### Finding the pressure at which MgSn3O4 (P4mm) reaches a target effective hole mass

To find the pressure that gives MgSn3O4 (P4mm) an effective hole mass of 0.937 mₑ (within 0.006 mₑ), I ran a series of r2SCAN+D3(BJ) calculations in VASP 6.6.1. Runs can be set up at 0, 0.5, 1 and 2 GPa, but not at any setting other than these.

Starting at 2 GPa, the calculation gives 1.026 mₑ. The first run used a setting at one end of the range, and its value came out too high. That leaves only the settings on one side, so the next run uses 1 GPa. It gives 0.958 mₑ. Drawing a straight line through the last two points puts the target near 0.69 GPa. I used 0.5 GPa, the closest available setting, and got 0.933 mₑ. That counts as a match for the target, and the search is finished after three runs.

To keep track, this table collects each run mentioned above in chronological order.

| pressure (GPa) | hole mass (mₑ) |
|---|---|
| 2 | 1.026 |
| 1 | 0.958 |
| 0.5 | 0.933 |